We are looking for a minimum direct gap of 3.443 eV, within 0.200 eV, among 15 crystals that contain lithium. The minimum direct gap is calculated for one crystal at a time, with PBE in FLEUR MaX-R8.1. Keep in mind that the geometries come from an earlier relaxation with LDA. The candidates and their known mean atomic mass are as follows.

<table>
<tr><th>candidate</th><th>structure</th><th>mean atomic mass (u)</th></tr>
<tr><td>NaLi2Sb</td><td>Heusler</td><td>39.7</td></tr>
<tr><td>SrLi2GeS4</td><td>I-42m</td><td>37.8</td></tr>
<tr><td>LiLaTi4Pb2O12</td><td>I4/mmm</td><td>47.2</td></tr>
<tr><td>Li2ICl</td><td>R-3m</td><td>44.1</td></tr>
<tr><td>LiAlO2</td><td>R-3m</td><td>16.5</td></tr>
<tr><td>Rb2LiBiCl6</td><td>P4/mmm</td><td>60.0</td></tr>
<tr><td>LiF</td><td>zinc blende</td><td>13.0</td></tr>
<tr><td>Li2BiCl5</td><td>I4/m</td><td>50.0</td></tr>
<tr><td>Sr2LiLaTi4O12</td><td>I4/mmm</td><td>35.2</td></tr>
<tr><td>Li6MgCl8</td><td>Fm-3m</td><td>23.3</td></tr>
<tr><td>Li2O</td><td>Pn-3m</td><td>10.0</td></tr>
<tr><td>Cs2LiBiCl6</td><td>P4/mmm</td><td>69.4</td></tr>
<tr><td>Li2MoSnO6</td><td>R-3</td><td>32.5</td></tr>
<tr><td>Li2LuCl5</td><td>I4/m</td><td>45.8</td></tr>
<tr><td>LiBiF4</td><td>R-3m</td><td>48.7</td></tr>
</table>

For crystals that contain lithium, earlier results show the mean atomic mass and the minimum direct gap mostly moving in opposite directions, so a higher mean atomic mass suggests a smaller minimum direct gap. That guides our choice. Our first calculation is for LiF, and it gives a minimum direct gap of 8.275 eV. Since the result exceeds the target, the next candidate has a higher mean atomic mass. This is Li2BiCl5 (50.0 u), which gives 2.266 eV. Using a linear estimate through the last two points, we aim for a mean atomic mass of about 42.8 u. That leads us to Li2ICl, with 44.1 u, and the result is 3.417 eV. The result is close enough, so the search can stop here with this crystal.